Here we search for the pressure that gives Mg3CdO4 (Cm) a band gap of 1.233 eV, within 0.006 eV, using LDA in CP2K. The structures used here come from an earlier relaxation with PBEsol, a different method. Only the settings 0, 2, 4 and 6 GPa are available for runs.

A first run at 0 GPa gives 1.219 eV. The first result, taken at an end of the range, was too low. That leaves settings on one side only, so we go on with 4 GPa, which yields 1.278 eV. Since the target falls between the runs at 0 GPa and 4 GPa, the next run is at 2 GPa, in between: 1.249 eV. The target 1.233 eV falls between the results of the neighbouring settings 0 GPa and 2 GPa. Both are outside the tolerance, so no setting succeeds. The nearest is 0 GPa with 1.219 eV, and a line through both results crosses the target at roughly 0.9 GPa.